Among 11 crystals that contain tantalum, one with a formation energy of −2.53 eV/atom to within 0.10 eV/atom was sought. Candidates were calculated one at a time with PBE+D3(BJ) in GPAW 26.7.0. For each candidate, the known mean atomic mass is given in the following table.

```
candidate          mean atomic mass (u)
KYTiTaO6 (P4mm)                   45.28
TaPtAs2Br2 (Pm)                  114.28
KYTaInO6 (P4mm)                   51.98
TaWSe4 (P-6m2)                   113.45
TaMoI2N2 (P-6m2)                  93.12
TaWMo2Se3S5 (Pm)                  79.49
TaSn2Se2S4 (P3m1)                 78.28
HfTaW2Se8 (P-6m2)                113.24
YTaBr4Cl4 (P2)                    73.13
TaSn2Te6 (P-3m1)                 131.55
TaVSe4 (P-6m2)                    91.30
```

Earlier results for crystals that contain tantalum show that those with a higher mean atomic mass mostly have a higher formation energy. This trend guided the choice of candidates. First in line is TaSn2Se2S4, yielding −0.63 eV/atom. As the value is above the target, KYTiTaO6 is chosen next for its lower mean atomic mass of 45.28 u, and it gives −2.92 eV/atom. Joining the last two results by a straight line gives an estimated mean atomic mass of about 50.90 u, and KYTaInO6, with 51.98 u, is the closest candidate left. Its result is −2.54 eV/atom. This matches −2.53 eV/atom within the tolerance, and the search ends with this crystal.